The aim is to find the strain along [11-20] under uniaxial stress at which the volume per atom of SrZn2Sb2 (P-3m1) comes to 27.29 Å³, within 0.04 Å³, using r2SCAN calculations in VASP 6.6.1. The accessible settings are limited to -3, -1.5, 0, +1.5 and +3 %, and no intermediate values can be run.

At +1.5 %, the first run gives 27.48 Å³.

Because stretching a crystal usually gives it more volume, a value that is too high indicates which side to search next. The choice is 0 %, giving 27.26 Å³.

This is within the tolerance of the target, and the search ends.

For exactly 27.29 Å³, interpolation between runs gives about +0.20 %.